The task is to find the pressure at which Ga2O3 (R-3c) has a volume per atom of 9.96 Å³, to within 0.01 Å³. I use PBE in VASP for the runs. The workflow only runs at a fixed set of settings, so I can choose among 0, 1.5, 3 and 6 GPa and no other values.

I start at 0 GPa, which gives 10.11 Å³.

The value so far is too high. Since pressure lowers the volume per atom, I moved to 1.5 GPa, which gave 10.03 Å³.

The straight line through the last two results crosses the target at about 2.8 GPa. At the nearest setting, 3 GPa, I get 9.96 Å³.

That is within the tolerance, so the search stops here.